Calculations with G0W0@PBEsol in VASP 6.6.1 are used to find, among 15 crystals that contain gallium, a crystal with a band gap of 4.32 eV, within 0.10 eV. The candidates are treated one at a time. Prior to these calculations, the crystal structures were relaxed with PBEsol.

The following table lists the known mean atomic mass of each candidate.

```
candidate           mean atomic mass (u)
ScGaIn2O6 (R3)                        44
SrGaSiH (P3m1)                        47
GaInP2 (Cm)                           62
ScAlGaN3 (P3m1)                       31
YGaN2 (P3m1)                          47
Y3GaN4 (P-43m)                        49
Ga4As2BrCl (Pm)                       68
GaInCu2O4 (P2/m)                      47
Al2GaN3 (P3m1)                        28
GaInAsP (P3m1)                        73
GaInN2 (R-3m)                         53
Al2Ga2As3P (P-4m2)                    56
Ga3AlN4 (Pm)                          37
LiGaO2 (P4/mmm)                       27
AlGa2As2P (I-4m2)                     58
```

As earlier results for crystals that contain gallium show, those with a higher mean atomic mass mostly have a smaller band gap, and this relationship informs the order in which candidates are examined.

For ScGaIn2O6, the first crystal considered, the band gap comes out as 3.81 eV. To raise the result, a candidate with a lower mean atomic mass is selected, namely Ga3AlN4 (37 u). It yields 3.70 eV. The value obtained for Ga3AlN4 moved in the wrong direction, indicating that the mean atomic mass is not all that governs the result. To raise the result, a candidate with a lower mean atomic mass is selected, namely Al2GaN3 (28 u). It yields 4.37 eV. This crystal is therefore the one that was sought, and the search ends after three runs.